The lattice parameter a of CdS (zinc blende) depends on the pressure. Which pressure gives 5.77 Å, within 0.01 Å? PBEsol calculations in VASP 6.6.1 are used to find out. Runs are available only at 0, 2, 4 and 6 GPa.

Run 1 at 0 GPa gives 5.83 Å.

So far the value is too high. The search moves to 4 GPa because pressure usually shortens the lattice parameters. Result: 5.72 Å.

A linear estimate from the last two runs puts the target at about 2.2 GPa. The next run is at 2 GPa, the nearest setting. Result: 5.77 Å.

This meets the target of 5.77 Å. No further runs.